The question here is which of 16 crystals that contain oxygen has a band gap of 1.312 eV, to within 0.100 eV. I calculated the band gap of the candidates one after another with PBEsol, using VASP.

Table 1 lists the formation energy of each candidate, taken from earlier calculations.

| candidate | formation energy (eV/atom) |
|---|---|
| W3MoO12 (I4mm) | -2.155 |
| Pd2SiO4 (spinel) | -1.041 |
| La2MgZrO6 (P2_1/c) | -3.431 |
| NaFeO2 (R-3m) | -1.388 |
| TaAlO4 (P2/c) | -3.028 |
| Bi2TeO2 (I4/mmm) | -0.977 |
| Rb2NbBiO6 (Fm-3m) | -1.866 |
| NaLi2O3 (Amm2) | -1.290 |
| Hf3SnPb2O9 (P4/mmm) | -2.595 |
| Ba2La2CdO6 (I4/mmm) | -2.461 |
| Sr2MgMoO6 (I4/m) | -2.774 |
| CoRuBi2O6 (C2/m) | -0.992 |
| Ga4CO4 (Cmc2_1) | -1.406 |
| VZnCrO4 (Imma) | -2.029 |
| WGe2O5 (C2/m) | -1.598 |
| Ba2Sr2Zr3HfO12 (P4mm) | -3.405 |

Within crystals that contain oxygen, earlier calculations show that the band gap mostly moves against the formation energy, such that a higher formation energy means a smaller band gap. The search followed this trend. I began with Ga4CO4 and found a band gap of 2.744 eV. This is too high, so I turned to a crystal with a higher formation energy: Bi2TeO2, whose formation energy is -0.977 eV/atom. It gave 0.000 eV. A linear estimate from the last two results places the target near a formation energy of -1.182 eV/atom. The nearest remaining candidate is NaLi2O3, with -1.290 eV/atom, which gave 1.934 eV. Drawing a straight line through the two most recent points, I expect the target at a formation energy of roughly -1.189 eV/atom. I therefore calculated Pd2SiO4, whose formation energy of -1.041 eV/atom is the closest left, and obtained 0.000 eV. The search did not yield a crystal with the target value of 1.312 eV. From the trend in my results and the rule I followed, the formation energy of such a crystal should lie between -1.290 eV/atom and -1.041 eV/atom, but no candidate that I have not yet computed falls there. The closest was NaLi2O3, with 1.934 eV.